Which of the 13 crystals of three elements reaches an elastic constant C11 of 40.3 GPa, within 9.0 GPa? To answer this, SG4 calculations in VASP are run for one candidate at a time.

Each candidate's mean nearest-neighbour distance, known from earlier calculations, appears in the following table.

```
candidate                  mean nearest-neighbour distance (Å)
Ga2In5N7 (R3m)                                           2.060
ScCuSe2 (I-42d)                                          2.446
MgGeN2 (I-42d)                                           1.921
Ga2TeSe2 (I4_1md)                                        2.448
MgAl2O4 (spinel)                                         1.924
Al2CoRu (P4/mmm)                                         2.506
BaGeO3 (cubic perovskite)                                2.114
Ga2TeS2 (I4_1md)                                         2.342
Sc2ZnGa (P4/mmm)                                         2.866
Hg3PbTe4 (P-43m)                                         2.874
Ga2In5As7 (R3m)                                          2.553
Ca2MgO3 (P-3m1)                                          2.280
MgGa2O4 (spinel)                                         1.979
```

For crystals of three elements, earlier results point to a link: a larger mean nearest-neighbour distance usually comes with a lower elastic constant C11. The search uses this as a guide.

1. A first calculation, for MgGeN2, yields an elastic constant C11 of 248.7 GPa.
2. With the result too high, Ga2In5As7 is chosen for its larger mean nearest-neighbour distance of 2.553 Å. It yields 99.2 GPa.
3. The last two results, joined by a straight line, point to a mean nearest-neighbour distance near 2.802 Å. Next is Sc2ZnGa, whose mean nearest-neighbour distance of 2.866 Å is closest, and it gives 175.6 GPa.
4. Against the rule of thumb, Sc2ZnGa takes the result further from the target. The mean nearest-neighbour distance alone does not decide, and the search goes on. Since the result is above the target, the next candidate has a larger mean nearest-neighbour distance. The choice is Hg3PbTe4 (2.874 Å), which gives 43.0 GPa.

With this result, the crystal sought has been found.